The task is to find, among 9 crystals of space group Pm, a crystal whose lattice parameter b is 4.37 Å within 0.02 Å. Each candidate is computed in turn with Stillinger-Weber in LAMMPS. Already available for each candidate is its mean atomic mass, as listed here.

| candidate | mean atomic mass (u) |
|---|---|
| ZnCd2HgTe4 | 125.1 |
| Zn4Se3S | 66.3 |
| Zn8Te3Se2S3 | 72.5 |
| Cd6Te3Se2S | 103.9 |
| Hg4TeSeS2 | 134.1 |
| Cd3HgTe2Se2 | 118.9 |
| Zn8Te3Se3S2 | 75.4 |
| Zn3CdTe4 | 102.4 |
| Zn8TeSe3S4 | 63.5 |

Among crystals of space group Pm, earlier results show that the lattice parameter b is mostly larger where the mean atomic mass is higher. This rule guides the search.

We begin with Zn8TeSe3S4 and obtain 3.98 Å. Too low, then. Next is Cd3HgTe2Se2, whose mean atomic mass of 118.9 u is higher, and it yields 4.42 Å. To bring the value down, Zn3CdTe4 is calculated (mean atomic mass 102.4 u, lower): 4.38 Å. Here we have found the crystal in question, and no further run is needed.